In this exercise we look for the share of Si replaced by Ge at which Si5SnN8 (Pm) has an effective electron mass of 0.35 mₑ, within 0.01 mₑ. The calculations are done with r2SCAN+D3(BJ)-ATM in the unnamed code. Before these calculations, the structures were relaxed with r2SCAN, a different method. Only the settings 40, 60, 80 and 100 % are open to calculation, so the search proceeds over this list alone.

A first calculation at 80 % yields 0.27 mₑ. The result falls short of the target. To learn which way to go, we add a run at 60 %, which yields 0.31 mₑ. The straight line through the two latest runs meets the target at about 40 %. Taking the nearest available setting, 40 %, we find 0.36 mₑ. That is close enough to 0.35 mₑ to meet the tolerance, and the search is therefore finished.